### The biaxial strain in its plane that gives MoS2 (single layer) a chosen mean nearest-neighbour distance

The task is to find a biaxial strain in its plane for MoS2 (single layer). At that biaxial strain in its plane, the mean nearest-neighbour distance should be 2.3869 Å, within 0.0020 Å. Calculations with LDA in VASP answer this. The settings at which a calculation may be performed are restricted to 0, +1.5, +3 and +4.5 %.

The first result is 2.3810 Å. It comes from the run at 0 %. So far the result was too low. It is known that stretching a crystal usually moves its atoms apart. That pointed to +3 % as the next setting. The run gave 2.4020 Å. A linear estimate puts the target near +0.8 %. The nearest setting available is +1.5 %. There the result is 2.3911 Å. No setting meets the target of 2.3869 Å. The target lies between the results for 0 % and +1.5 %. These two settings are neighbours. Neither result is within the tolerance. The closest is +1.5 %, at 2.3911 Å. A straight line between the two results reaches 2.3869 Å at about +0.9 %.